**Dependence of the mean nearest-neighbour distance of ScAlO3 (Pnma) on strain along [001] under uniaxial stress**

At what strain along [001] under uniaxial stress does ScAlO3 (Pnma) have a mean nearest-neighbour distance of 1.9440 Å, within 0.0020 Å? Calculations with PBEsol in VASP answer this. Runs exist for -3, -1.5, 0, +1.5 and +3 % only.

Starting at 0 % yields 1.9258 Å. It is known that stretching a crystal usually moves its atoms apart. With the current value too low, the next run uses +3 % and yields 1.9427 Å. Here the result is close enough to 1.9440 Å to fall within the tolerance, which ends the search.